# Searching crystals of four elements for a target effective hole mass

Among 14 crystals of four elements, we look for one with an effective hole mass of 1.023 mₑ within 0.080 mₑ. r2SCAN calculations in Quantum ESPRESSO handle one candidate after the other. The crystal structures come from an earlier relaxation with PBEsol.

The following table lists the band gap for each candidate, taken from earlier calculations.

\begin{tabular}{lr}
\hline
candidate & band gap (eV) \\
\hline
CsRbPt3S4 (Fmm2) & 1.751 \\
Sr2NiPtO6 (P-3m1) & 1.024 \\
Cs2LiAgCl4 (P4mm) & 3.217 \\
Li2La2Ti3O10 (I4/mmm) & 2.631 \\
KLaZr2O6 (Amm2) & 3.860 \\
YSc3Al2N6 (Cm) & 2.502 \\
LiAuH2S2 (Pm) & 0.960 \\
La2MgTiO6 (P4/mmm) & 2.360 \\
Na4CrSO8 (Amm2) & 3.183 \\
Sr2ZrTiO6 (Amm2) & 3.321 \\
YSc3B2N6 (Cm) & 2.443 \\
Rb2SI3Br3 (R3m) & 0.924 \\
CaZn2Cd3S6 (P3m1) & 1.866 \\
KScTi2O6 (Pmm2) & 3.550 \\
\hline
\end{tabular}

Earlier results for crystals of four elements show that those with a larger band gap mostly have a larger effective hole mass. This guides the choice among the candidates.

First, we calculate Li2La2Ti3O10 and obtain 1.376 mₑ. Too high, so we choose La2MgTiO6, whose band gap is smaller at 2.360 eV. Its result is 1.013 mₑ. That matches the target of 1.023 mₑ within the tolerance, and the search ends after two runs.